# Screening crystals of space group R3 for a target minimum direct gap

The candidates are 12 crystals of space group R3. The goal is a minimum direct gap of 1.403 eV, within 0.100 eV. Each candidate is calculated separately with PBEsol in VASP 6.6.1. Each candidate has a formation energy from earlier calculations. These values are collected in the following table.

| candidate | formation energy (eV/atom) |
|---|---|
| Cd2SiSnO6 | -1.79 |
| Al5GaN6 | -1.37 |
| ZnSiBi2O6 | -1.76 |
| SrCdSn2O6 | -1.92 |
| ScIn5N6 | -0.31 |
| MgZn5Se6 | -0.75 |
| Cd6TeSeS4 | -0.55 |
| ZnCdGeSnO6 | -1.57 |
| Cd3SeS2 | -0.60 |
| ScGa5N6 | -0.78 |
| ScAl5N6 | -1.53 |
| Li2TaBiO6 | -2.03 |

Earlier results for crystals of space group R3 show that those with a higher formation energy mostly have a smaller minimum direct gap. This guides the choice of candidates. The search starts with Cd6TeSeS4. The result is 0.701 eV. The value falls short of the target. A crystal with a lower formation energy is chosen next: ScGa5N6, at -0.78 eV/atom. It gives 2.203 eV. The linear estimate through the last two points is a formation energy of about -0.66 eV/atom. No remaining candidate matches it exactly. Cd3SeS2 is nearest, at -0.60 eV/atom, and gives 0.828 eV. Fitting a straight line to the last two results gives a formation energy of about -0.68 eV/atom. Of the candidates left, MgZn5Se6 is closest, with -0.75 eV/atom. It yields 1.418 eV. The sought crystal has been found. No further candidates are checked.